The task is to find the pressure at which SrWO4 (I4_1/a) has a density of 7.08 g/cm³, within 0.03 g/cm³, using PET-OMAD-S in UPET 0.3.1. Calculations are available only at 0, 2, 4, 6 and 8 GPa.

Starting at 0 GPa, the value is 6.44 g/cm³. So far the result is too low, and pressure raises the density. The search therefore continues with 4 GPa, giving 6.78 g/cm³. Through the last two results, a straight line meets the target at about 7.5 GPa, so the next run is at 8 GPa. It gives 7.07 g/cm³. That is close enough to 7.08 g/cm³. The search needed three runs in all.